SnSe (single layer): the biaxial strain in its plane needed for a wanted ionisation energy

At which biaxial strain in its plane does the ionisation energy of SnSe (single layer) reach 4.60 eV, within 0.03 eV? I answer this with WC calculations in PySCF 2.15.1. I used structures that had already been relaxed with PBEsol. Available settings: -2, -1, 0, +1 and +2 %. Calculations at other settings are not possible.

Starting at 0 %, I get 4.31 eV.

The value is below the target. To find the direction, I run a second point at +2 %, which gives 4.60 eV.

That is within the tolerance, so the search ends here.